### Setting the Fermi velocity of AlRu (CsCl type) by variation of biaxial strain in the (001) plane

Calculations with PBE, performed in CP2K 2026.2, were used to establish at which biaxial strain in the (001) plane the Fermi velocity of AlRu (CsCl type) came to 5.668 ×10⁵ m/s within a tolerance of 0.010 ×10⁵ m/s. Runs were possible only at the following settings: -2.4, -1.2, 0, +1.2 and +2.4 %.

A first calculation was carried out at 0 % and gave 5.530 ×10⁵ m/s. The result fell short of the target. With only one run, the direction of change was not yet known, so a further run was made at +2.4 %, which gave 5.398 ×10⁵ m/s. A linear estimate from the last two runs placed the target near -2.5 %. The run was made at the closest available setting, -2.4 %, and gave 5.672 ×10⁵ m/s. This value satisfied the tolerance set for the target, and the search finished after three runs in total.